Finding the biaxial strain in the (110) plane that gives SiGeO4 (I-4) a set band gap

For SiGeO4 (I-4), the biaxial strain in the (110) plane that gives a band gap of 4.42 eV, within 0.01 eV, is sought with PBE calculations in GPAW. Available settings for runs: -1.5, -0.75, 0, +0.75 and +1.5 %, and none in between.

The first run, at 0 %, gives 4.49 eV. One run cannot tell which way lowers the value. A run at +1.5 % gives 4.43 eV. That is close enough to 4.42 eV, within tolerance, so no further run is made.